### Finding the biaxial strain in the (001) plane that gives La4Y2O9 (C2/m) a target volume per atom

At which biaxial strain in the (001) plane does the volume per atom of La4Y2O9 (C2/m) come to 15.915 Å³, within 0.020 Å³? Calculations with PBE in VASP 6.6.1 answer the question. The data set contains runs at 0, +1, +2 and +3 % only.

The first run, at 0 %, gives 15.727 Å³. So far the result is too low. Because stretching a crystal usually gives it more volume, the next run uses +2 % and obtains 15.916 Å³. The result is close enough to the target, and no further run is needed. By interpolation, the value would be exactly 15.915 Å³ at about +1.99 %.